SiSnPb4 (P3m1): which pressure gives a density of 7.812 g/cm³, to within 0.040 g/cm³? Calculations with optB88-vdW in CP2K 2026.2 should answer this. Calculations are limited to the settings 0, 1.5, 3 and 4.5 GPa.

At 1.5 GPa the result is 7.253 g/cm³. The result is too low, and pressure raises the density. Moved to 4.5 GPa accordingly, which gives 7.797 g/cm³. That meets the target of 7.812 g/cm³ within tolerance. No further runs needed.